### The pressure at which AgBiO2 (P4mm) reaches a target density

This entry records a search for the pressure that brings the density of AgBiO2 (P4mm) to 9.90 g/cm³, with a tolerance of 0.04 g/cm³. Each run uses r2SCAN in VASP. Runs can be carried out at 0, 1.5, 3, 4.5 and 6 GPa, and nowhere in between.

The first run, at 0 GPa, gives 9.39 g/cm³. At this stage the result is too low. It is known that pressure raises the density, so the search moved to 1.5 GPa, which gave 9.66 g/cm³. The last two runs, joined by a straight line, reach the target at approximately 2.8 GPa. The next run is therefore at 3 GPa, which gives 9.89 g/cm³. As this is within the tolerance around the target, the search ends.